# Screening crystals that contain sodium for a target elastic constant C11

Among 10 crystals that contain sodium, we look for one whose elastic constant C11 lies within 5.00 GPa of 479.69 GPa. The calculations use UPET 0.3.1 at the PET-OMat-S level, one candidate at a time.

Earlier calculations give the following values of volume per atom for the candidates.

| candidate | volume per atom (Å³) |
|---|---|
| NaLi2ZrCuSe4 (P-42m) | 26.712 |
| NaLiGaH2 (I4mm) | 13.034 |
| KNa2As (Heusler) | 25.816 |
| NaAlHg2S4 (I-42m) | 25.047 |
| NaCl (rock salt) | 23.085 |
| NaCuHgTe2 (P-4m2) | 29.470 |
| Na2O (Pn-3m) | 21.539 |
| NaCu4Se4 (P-3m1) | 19.809 |
| NaFeSb2O6 (R3) | 13.958 |
| NaAgB2C2 (P-3m1) | 9.874 |

The choice of candidate is guided by earlier results for crystals that contain sodium: in these, the volume per atom and elastic constant C11 mostly move in opposite directions, so a larger volume per atom points to a lower elastic constant C11.

For the first candidate, NaFeSb2O6, the result is 161.09 GPa. As the value falls short of the target, a crystal with a smaller volume per atom is chosen next. This is NaAgB2C2, at 9.874 Å³, and the result is 479.39 GPa. That matches the target within the tolerance, and the search stops.